Calculations with Stillinger-Weber, performed in LAMMPS, were used to establish at which biaxial strain in the (0001) plane the density of Zn2TeSe (R3m) came to 5.53 g/cm³ within a tolerance of 0.01 g/cm³. No settings other than -3, -2, -1 and 0 % could be used for the runs.

Starting at 0 %, the calculation gave a value of 5.46 g/cm³. The current value was too low, and because stretching a crystal usually lowers its density, the search turned to the side this implied. At -1 % the result was 5.53 g/cm³. This met the target of 5.53 g/cm³ within the tolerance, and no further runs were made.